Pressure needed for a chosen band gap in Ti2Si3C5 (P3m1)

Question: at which pressure does the band gap of Ti2Si3C5 (P3m1) reach 1.151 eV, within 0.007 eV? We answer this with PBE calculations in Quantum ESPRESSO. All calculations start from structures relaxed with PBEsol. The list of possible settings is fixed: 0, 5, 10 and 20 GPa. Runs at other settings are not possible.

The search begins at 0 GPa, with a result of 1.223 eV.

Run one sat at the edge of the available settings. The value it gave was too high. So the search can only move one way from here. Next up is 5 GPa, which gives 1.190 eV.

A straight line through the last two runs reaches the target at about 10.9 GPa. The nearest available setting is 10 GPa, which gives 1.152 eV.

This matches 1.151 eV within the tolerance. No further runs are needed.